How we set the minimum optical phonon frequency of SrB6 (Pm-3m) by changing the strain along [110] under uniaxial stress

We wanted to find the strain along [110] under uniaxial stress at which SrB6 (Pm-3m) had a minimum optical phonon frequency of 172.65 cm⁻¹, give or take 2.00 cm⁻¹. For that we ran PET-OMAD-S in UPET. Only the settings -2.4, -1.6, -0.8 and 0 % are admissible for the calculations.

We started at 0 % and got 209.83 cm⁻¹.

That first run, at the outermost setting, gave a value that was too high. Nothing lay past it, so we went the other way to -0.8 %, and the result was 203.96 cm⁻¹.

The last change helped but fell short, so the next run went further, at -1.6 %, and gave 191.13 cm⁻¹.

Going by a straight line through the two latest results, the target sat at roughly -2.75 %. The closest setting on offer was -2.4 %, which came out at 172.58 cm⁻¹.

This result was close enough to the target of 172.65 cm⁻¹, and the search ended after four runs.